### Selecting from crystals that contain calcium by band gap

Calculations with LDA in Quantum ESPRESSO 7.5 are run on 12 crystals that contain calcium in turn. The aim is a band gap of 4.457 eV. The tolerance is 0.200 eV.

Each candidate has a formation energy from earlier calculations. These values are collected in the following table.

```json
[
  {"candidate": "Ca2PI", "structure": "R-3m", "formation energy (eV/atom)": -1.6240},
  {"candidate": "BaCaZr2O6", "structure": "Pm", "formation energy (eV/atom)": -3.5938},
  {"candidate": "CaMg2BiN", "structure": "P4/mmm", "formation energy (eV/atom)": -0.8838},
  {"candidate": "Ca2TiPtO6", "structure": "I4/m", "formation energy (eV/atom)": -2.7248},
  {"candidate": "Sr2CaPb3O9", "structure": "Cmmm", "formation energy (eV/atom)": -1.8981},
  {"candidate": "Sr3Ca2O5", "structure": "C2/m", "formation energy (eV/atom)": -3.1850},
  {"candidate": "Ca4SiIBr3", "structure": "P-43m", "formation energy (eV/atom)": -1.3602},
  {"candidate": "SrCaHf2O6", "structure": "Imm2", "formation energy (eV/atom)": -3.7712},
  {"candidate": "Ca2FeCoO6", "structure": "Fm-3m", "formation energy (eV/atom)": -2.2420},
  {"candidate": "CaHfO3", "structure": "Pnma", "formation energy (eV/atom)": -3.7971},
  {"candidate": "BaCaRu2O6", "structure": "I-42m", "formation energy (eV/atom)": -2.1269},
  {"candidate": "Ca2SiGeO6", "structure": "Fm-3m", "formation energy (eV/atom)": -2.9578}
]
```

In earlier results for crystals that contain calcium, the formation energy and the band gap mostly move in opposite directions. Candidates with a higher formation energy are therefore expected to have a smaller band gap. This guides the choice. Ca2SiGeO6 is calculated first. It gives 2.473 eV. This result is too low. The next candidate therefore has a lower formation energy. It is CaHfO3, with a formation energy of −3.7971 eV/atom. Its result is 4.588 eV. Its result matches the target of 4.457 eV within the tolerance. This crystal is the one sought.